# Searching crystals that contain indium for a target Debye temperature

We want to find, among 12 crystals that contain indium, one with a Debye temperature of 470.90 K give or take 10.00 K. Each candidate is calculated in turn using MACE 0.3.16 with MACE-MPA-0. To guide the choice, here is the known mean atomic mass of each candidate.

| candidate | mean atomic mass (u) |
|---|---|
| GaInSbN (R3m) | 80.1 |
| ZnAl2In2CdO8 (Imm2) | 42.1 |
| In2Cd2O5 (P6_3/mmc) | 59.4 |
| In3Sb2P (Cmcm) | 103.2 |
| In4TeSeO4 (C2/m) | 73.0 |
| Al5InP4N2 (Pm) | 33.5 |
| InCu7O4 (C2/m) | 52.0 |
| AlIn2TlSb4 (P-4m2) | 118.5 |
| AlIn3Sb3As (R3m) | 101.5 |
| Al2Ga2InAs4P (Cm) | 63.9 |
| ScInCu2O4 (C2/m) | 43.9 |
| ScInCdO4 (R3m) | 48.0 |

In earlier results for crystals that contain indium, the Debye temperature was mostly lower where the mean atomic mass was higher. We use that to pick the next candidate.

First up is AlIn3Sb3As. The calculation gives a Debye temperature of 200.88 K. Too low, so we pick a candidate with a lower mean atomic mass. Al5InP4N2 has 33.5 u and gives 469.27 K. The result lies within the tolerance, which makes this crystal the answer.